This search asks which of 11 crystals that contain arsenic reaches a minimum direct gap of 2.63 eV, within 0.07 eV. The minimum direct gap is computed for a single candidate at each step, with G0W0@PBE in VASP. The crystal structures were relaxed beforehand with PBEsol. The table below gives the known mean atomic mass of each candidate.

```
candidate         mean atomic mass (u)
BaMg2As2 (P-3m1)                  67.2
K2SnAs2S6 (P-3)                   49.0
Na3AsS4 (I-43m)                   34.0
B3BiAs2 (P3m1)                    65.2
ScAlAs2 (P3m1)                    55.4
LaAlAsP (P3m1)                    67.9
KAsF6 (R-3m)                      28.5
AlB2AsP2 (I-4m2)                  30.9
Ga4As3P (Pm)                      66.8
GaAs (R-3m)                       72.3
Ga3As2P (P6_3mc)                  65.0
```

In earlier results for crystals that contain arsenic, mean atomic mass and minimum direct gap mostly move in opposite directions: a higher mean atomic mass tends to mean a smaller minimum direct gap. We start with ScAlAs2, whose minimum direct gap comes out as 2.46 eV. We need to go up, so we try a lower mean atomic mass: K2SnAs2S6 at 49.0 u, which gives 2.63 eV. This is close enough, so the search ends with this crystal after two runs.